Here's the question. We have 11 crystals of space group P-3m1 that contain selenium. Which one has an elastic constant C12 of 51.10 GPa, within 1.00 GPa? We calculate the elastic constant C12 with PBEsol in VASP 6.6.1, one candidate at a time.

First, the mean nearest-neighbour distance of each candidate. These come from earlier calculations.

| candidate | mean nearest-neighbour distance (Å) |
|---|---|
| Sn3SeS2 | 2.893 |
| AlInCu2Se4 | 2.340 |
| Pb3TeSe2 | 3.083 |
| Gd2SeO2 | 2.431 |
| Cd3TeSe2 | 2.851 |
| Pb6SeS5 | 2.960 |
| Ca2MgSe3 | 2.843 |
| MgZn2Se3 | 2.653 |
| Sn3Te2Se | 3.065 |
| Sn3TeSe2 | 3.008 |
| CdPb2Se3 | 2.939 |

We look at earlier results for crystals of space group P-3m1 that contain selenium. Those with a larger mean nearest-neighbour distance mostly show a lower elastic constant C12. So we choose with that in mind.

For Gd2SeO2, the elastic constant C12 is 84.95 GPa. That's our starting point.

Too high. So next we want a larger mean nearest-neighbour distance. That's Sn3SeS2, at 2.893 Å. It gives 31.14 GPa.

The straight line through the last two results hits the target near 2.722 Å in mean nearest-neighbour distance. Of the crystals left, MgZn2Se3 is nearest, with 2.653 Å. It comes out at 50.75 GPa.

So this is the crystal we were looking for.